We look for the crystal among 17 crystals of two elements whose minimum direct gap is 1.48 eV, within 0.20 eV, and calculate the minimum direct gap of one candidate at a time with LDA (VWN) in FLEUR MaX-R8.1. Before these calculations, the crystal structures had been relaxed with PBE.

The table below lists the mean atomic mass of each candidate, which is already known.

| candidate | structure | mean atomic mass (u) |
|---|---|---|
| BeO | zinc blende | 13 |
| Si3N4 | P6_3/m | 20 |
| RuSi | P2_13 | 65 |
| In2O3 | Pbcn | 56 |
| GeTe | R3m | 100 |
| InF3 | ReO3 type | 43 |
| La2O3 | P-3m1 | 65 |
| MgO | rock salt | 20 |
| ZnO | wurtzite | 41 |
| BeSe | zinc blende | 44 |
| AlSb | zinc blende | 74 |
| Cs2O | P6_3/mmc | 94 |
| BeTe | zinc blende | 68 |
| BeS | zinc blende | 21 |
| ZnTe | wurtzite | 96 |
| MgS | rock salt | 28 |
| AlAs | zinc blende | 51 |

The search draws on a trend among crystals of two elements: in earlier results, those with a higher mean atomic mass mostly show a smaller minimum direct gap.

1. For the first candidate, MgO, the calculation gives 4.36 eV.
2. Too high, so we pick a crystal with a higher mean atomic mass. The choice is In2O3, at 56 u, which gives 0.67 eV.
3. From the last two results, a linear estimate places the target at a mean atomic mass of about 48 u. We choose AlAs, whose mean atomic mass of 51 u is nearest, and obtain 1.55 eV.

With this result, the search has found the crystal it looks for.